Here the biaxial strain in the (010) plane is varied until the calculated mean nearest-neighbour distance of HfSnPb2O6 (Pmm2) lies within 0.001 Å of 2.133 Å. All runs use PET-OMat-S in UPET 0.3.1. Calculations are limited to a fixed set of settings, namely -2, -1, 0, +1 and +2 %.

The search begins at 0 %, where the calculation gives 2.126 Å. It is known that stretching a crystal usually moves its atoms apart. With the value so far too low, the workflow continues on the side this indicates and calculates +1 %, which yields 2.130 Å.

Drawing a straight line through the two most recent results puts the target near +1.8 %, so the next run uses the closest available setting, +2 %, and obtains 2.133 Å. This meets the target within the allowed tolerance, and the search ends with three runs in total.